For TaNbN2 (Pmm2), the question is what pressure gives a lattice parameter c of 5.069 Å, within 0.002 Å. Runs at different settings were calculated in Quantum ESPRESSO with PBEsol. No settings other than 0, 1.5, 3 and 6 GPa can be used in the calculations.

Starting at 0 GPa, the calculated value is 5.072 Å. The current result is too high. From physics it is known that pressure usually shortens the lattice parameters. Following this, the next run used 3 GPa and gave 5.057 Å. Since the target falls between the values at 0 GPa and 3 GPa, a run is made at 1.5 GPa, which lies in between. This gives 5.064 Å. The search ends without a match. The results for 0 GPa and 1.5 GPa bracket the target of 5.069 Å, but both are outside the tolerance, and there is no setting between them. The nearest result is 5.072 Å, from 0 GPa. Drawing a straight line between the two results gives an estimate of about 0.6 GPa for the target.